Below, 10 point defects in crystals that contain aluminium are examined one at a time until one has a maximum gap near the Fermi level within 0.10 eV of 1.10 eV. Each maximum gap near the Fermi level is calculated with r2SCAN in the unnamed code. Earlier calculations give the distance to the site's neighbours for every candidate, as shown in the following table.

```
candidate    crystal structure                      defect  mean distance to neighbours (Å)
Al4C3                     R-3m  Fe-doped, cell of 49 atoms                           1.9260
MgAl2O4                   Cmcm  Ga-doped, cell of 70 atoms                           1.9791
AlGa3Sb2P2                  Cm  Se-doped, cell of 32 atoms                           2.5884
NbAlO4                    C2/m  Sn-doped, cell of 36 atoms                           2.0365
AlGa2InAs4               P-4m2  Ge-doped, cell of 32 atoms                           2.5147
AlGa2In5Sb8               Amm2  Mg-doped, cell of 32 atoms                           2.7892
ScAl2In3N6                P31m  Mg-doped, cell of 36 atoms                           2.0666
Al7GaP8                     Pm  Ge-doped, cell of 32 atoms                           2.4388
ZnAl2O4                 spinel                    12.5% Se                           2.1488
LuAlGa2O6                   R3  Zn-doped, cell of 40 atoms                           2.0540
```

We rely on a trend seen in earlier results for point defects in crystals that contain aluminium. Those with a larger distance to the site's neighbours mostly have a smaller maximum gap near the Fermi level.

The search begins with ZnAl2O4 with 12.5% Se, and the result is 2.71 eV.

The value is too high, which points to a larger distance to the site's neighbours. The next choice, Ge-doped Al7GaP8 at 2.4388 Å, yields 1.75 eV.

A linear estimate from the last two results points to a distance to the site's neighbours of about 2.6352 Å. The closest candidate left is Se-doped AlGa3Sb2P2, at 2.5884 Å. It gives 0.35 eV.

The last two results, joined by a straight line, suggest a distance to the site's neighbours of about 2.5083 Å. Among those left, Ge-doped AlGa2InAs4 (2.5147 Å) is closest. The result is 0.68 eV.

The search ends here without a match. Judging by the results so far and the rule that guided the search, the crystal we are looking for should have a distance to the site's neighbours between 2.4388 Å and 2.5147 Å, but none of the candidates not yet computed falls in that range. The closest result came from Ge-doped AlGa2InAs4, at 0.68 eV.